We want the biaxial strain in the plane normal to [001] at which TiAl3 (I4/mmm) has a volume per atom of 15.00 Å³. A deviation of up to 0.05 Å³ is acceptable. The calculations use r2SCAN in the unnamed code. Only the settings -2.69, 0, +0.44 and +1.59 % are open to us.

The search starts at 0 %, which gives 15.65 Å³. At this point the value is too high. A known fact helps here: stretching a crystal usually gives it more volume. It points the search toward -2.69 %. The value for -2.69 % is 14.98 Å³. The result is close enough to 15.00 Å³. The search is complete after two runs.